The aim is to find the pressure for which Al3As2P (Imm2) has a lattice parameter c of 5.492 Å, with a tolerance of 0.007 Å. Each run is a calculation with GFN1-xTB in tblite. Calculations are available only at the following settings: 0, 1.5, 3 and 6 GPa.

A first calculation at 1.5 GPa yields 5.523 Å. We know that pressure usually shortens the lattice parameters. With the value too high, the next run uses 6 GPa and gives 5.429 Å. A straight line through the two latest points meets the target at roughly 3.0 GPa, so the next run is at the nearest available setting, 3 GPa. It yields 5.489 Å. Since this is within the tolerance, the search is complete.